### Screening bismuth-doped crystals that contain sulfur for a target substitution energy

The aim of this search is to find which of 14 bismuth-doped crystals that contain sulfur has a substitution energy of 3.317 eV, within 0.200 eV. The substitution energy is calculated for one candidate at a time with PBE+D3(BJ) in the unnamed plane-wave code.

The change in volume per atom of each candidate is known from earlier calculations and is listed below.

```
candidate    crystal structure                                                                defect  change in volume (%)
WMo3Se3S5                   Pm                                            Bi-doped, cell of 24 atoms                   2.0
WMoSeS3                   P3m1                                            Bi-doped, cell of 24 atoms                   5.3
Hf3TiSe3S5                P3m1                                            Bi-doped, cell of 48 atoms                   2.5
TaNbW2S8                    Cm                                            Bi-doped, cell of 24 atoms                   5.5
NbWMo2S8                    Cm                                            Bi-doped, cell of 24 atoms                   3.7
PtSnS4                   P-3m1    Bi-doped, +2% biaxial strain in the (0001) plane, cell of 24 atoms                  -1.2
HfSeS                     P3m1  Bi-doped, +1.5% biaxial strain in the (0001) plane, cell of 27 atoms                   1.1
WS2                   P6_3/mmc                                            Bi-doped, cell of 24 atoms                   3.9
Pt5Se8S2                 P-3m1                                            Bi-doped, cell of 60 atoms                   1.2
In4Se3S                   P3m1                                            Bi-doped, cell of 32 atoms                   1.3
WMo3Se6S2                   Cm                                            Bi-doped, cell of 24 atoms                   5.2
Mo4Te3Se2S3                 Cm                                            Bi-doped, cell of 24 atoms                  -0.2
TaWSe3S                   P3m1                                            Bi-doped, cell of 24 atoms                   4.4
Pt2TeSeS2                   Pm                                            Bi-doped, cell of 48 atoms                   0.5
```

The choice among the candidates draws on earlier results for bismuth-doped crystals that contain sulfur, in which those with a larger change in volume per atom mostly also have a higher substitution energy.

The search started from Bi-doped In4Se3S, for which the calculated substitution energy is 2.023 eV.

The result lies below the target. Accordingly, Bi-doped Hf3TiSe3S5 was selected, whose change in volume per atom of 2.5 % is larger. Its calculation yielded 3.441 eV.

As this agrees with the target of 3.317 eV, the crystal in question is the one sought, found after two runs.